We sought to identify which of 13 crystals that contain yttrium has a bulk modulus of 54.7 GPa, to within 4.0 GPa, by calculating the bulk modulus of one candidate at a time with PBEsol in the unnamed plane-wave code. Values of volume per atom for each candidate, taken from earlier calculations, are listed below.

\begin{tabular}{lr}
\hline
candidate & volume per atom (Å³) \\
\hline
GdY3Sc4O12 (Pm) & 12.11 \\
YCu (CsCl type) & 20.08 \\
YS2 (C2/m) & 22.14 \\
YMgGe (P6\_3/mmc) & 20.99 \\
YPb3 (Cu3Au type) & 27.77 \\
YFe2Si2 (I4/mmm) & 14.48 \\
YInO3 (R3c) & 13.49 \\
Y3ScGa4In4N12 (P3m1) & 11.84 \\
Y5In3O12 (P1) & 13.20 \\
YCdGe (P6\_3/mmc) & 21.41 \\
SrY2CoO5 (Immm) & 12.80 \\
YScAlGaN4 (Cm) & 11.38 \\
YAlSi2O7 (C2) & 10.93 \\
\hline
\end{tabular}

In previous work on crystals that contain yttrium, crystals with a larger volume per atom were found for the most part to have a lower bulk modulus. This observation informed the order in which candidates were examined.

We began with Y5In3O12, for which the bulk modulus was calculated to be 154.2 GPa. With the result above the target, the search moved to YS2, whose volume per atom is larger at 22.14 Å³, and obtained 77.0 GPa. The result lies above the target. The next candidate, YPb3, has a larger volume per atom (27.77 Å³) and gave 56.6 GPa. As the value lies within the tolerance, this is the crystal sought, found after three runs.